Searching films with (110) faces for a target maximum atomic spin moment

The question is which of 15 films with (110) faces has a maximum atomic spin moment of 1.1 μB, within 0.1 μB. The maximum atomic spin moment is calculated with PBEsol in FLEUR, one candidate at a time. Earlier calculations give the density of states near the Fermi level for every candidate. They are listed here.

| candidate | crystal structure | film | DOS within 0.2 eV of the Fermi level (states/eV per atom) |
|---|---|---|---|
| AlFeCo2(110) | – | 8 Å, Fe at the surface | 0.892 |
| CoNi2Pt3(110) | P4/mmm | 7.5 Å | 1.388 |
| Fe2CoNi(110) | Pmmm | 8.1 Å | 1.104 |
| Al2CoRu(110) | Heusler | 4.1 Å | 1.304 |
| Ni6AuPd(110) | – | 8 Å, Au at the surface | 1.640 |
| CoNiPt2(110) | Pmmm | 4.3 Å | 1.548 |
| FeRh(110) | – | 8 Å, Fe at the surface | 0.851 |
| Fe3Co(110) | P4/mmm | 7.9 Å | 0.811 |
| V2MnCo(110) | P4/mmm | 4.0 Å | 0.960 |
| Ni(110) | fcc | 12.2 Å | 1.723 |
| CoW2(110) | – | 13 Å, Co at the surface | 1.196 |
| NiAuPd2(110) | – | 8 Å, Au at the surface | 1.375 |
| Fe2Pt3Si(110) | – | 11 Å, Si at the surface | 0.569 |
| NiCu(110) | P4/mmm | 3.5 Å | 1.761 |
| MnAlCoSn(110) | – | 8 Å, Sn at the surface | 0.730 |

Earlier results for films with (110) faces show a trend. Those with a higher density of states near the Fermi level mostly have a smaller maximum atomic spin moment. This trend guides the choice of candidates.

Candidate one is NiAuPd2(110). Its calculated maximum atomic spin moment is 0.8 μB. The value falls short of the target. The search moves to a lower density of states near the Fermi level. Al2CoRu(110) has 1.304 states/eV per atom and gives 1.0 μB. The result is within the tolerance of the target. This crystal is the answer, found after two runs.